Finding the strain along [010] under uniaxial stress at which Si2Ge (Cm) has the wanted volume per atom

For Si2Ge (Cm), the task is to tune the strain along [010] under uniaxial stress until the volume per atom is 22.91 Å³, within 0.02 Å³. Each setting is calculated with Tersoff in LAMMPS. Only the settings -0.8, 0, +0.8 and +1.6 % are available for runs.

The first run, at 0 %, gives 22.97 Å³. Our current value was too high. Physics helps here: stretching a crystal usually gives it more volume. That fixes the side of the next setting, −0.8 %, and the run there gave 22.87 Å³. No available setting meets the tolerance. The neighbours −0.8 % and 0 % bracket the target of 22.91 Å³, yet both miss it. Of the two, −0.8 % comes closest with 22.87 Å³, and interpolating linearly between them puts the target near −0.48 %.